Target electron affinity in sheets that contain zirconium

Which of 10 sheets that contain zirconium has an electron affinity of 5.47 eV within 0.05 eV? Candidates calculated in turn with r2SCAN+rVV10 using VASP. Relaxation was done separately, with PBE+D3(BJ). Earlier calculations give the following band gap for the candidates.

```json
[
  {"candidate": "ZrHf2S6", "form": "single layer", "band gap (eV)": 1.49},
  {"candidate": "ZrBrN", "form": "turned 180°, Br over N", "band gap (eV)": 1.82},
  {"candidate": "ZrHf3Se8", "form": "single layer", "band gap (eV)": 0.77},
  {"candidate": "ZrSnS4", "form": "single layer", "band gap (eV)": 0.57},
  {"candidate": "ZrSe2", "form": "4 layers", "band gap (eV)": 0.48},
  {"candidate": "ZrHfS4", "form": "single layer", "band gap (eV)": 1.42},
  {"candidate": "ZrHf4S10", "form": "single layer", "band gap (eV)": 1.49},
  {"candidate": "ZrSnSe2S2", "form": "2 layers", "band gap (eV)": 0.00},
  {"candidate": "ZrSeS", "form": "4 layers", "band gap (eV)": 0.37},
  {"candidate": "ZrHfSe4", "form": "single layer", "band gap (eV)": 0.71}
]
```

The choice of candidates relies on earlier results for sheets that contain zirconium, in which a larger band gap has mostly come with a smaller electron affinity. Began with ZrHf3Se8, which gives 5.06 eV. To bring the result up, ZrSe2 is calculated next, with a smaller band gap of 0.48 eV. It gives 5.35 eV. Linear estimate puts the band gap at about 0.36 eV, so ZrSeS (0.37 eV) is next. It gives 5.86 eV. Search closed without a match. From the results so far and the rule guiding the search, the wanted crystal should have a band gap between 0.37 eV and 0.48 eV. None of the untried candidates falls in that range. Closest result: ZrSe2, at 5.35 eV. Stopped after three runs.